The target is a band gap of 2.45 eV for Zn3CdTe4 (Pm), within 0.04 eV. We calculate with r2SCAN+D3(BJ) in the unnamed code to locate the share of Zn replaced by Mg that gives it. Runs are available at 0, 33.3, 66.7 and 100 % and at no other setting.

A first calculation at 0 % gives 1.57 eV. With the first run at an end setting already too low, the search continues in the one direction left open. It tries 33.3 % and obtains 1.61 eV. The last step goes the right way but not far enough, so we continue to 66.7 %. It gives 2.07 eV. A straight line through the two latest points meets the target near 94 %. At 100 %, the closest available setting, we obtain 2.45 eV. With this the search reaches 2.45 eV within the tolerance and stops.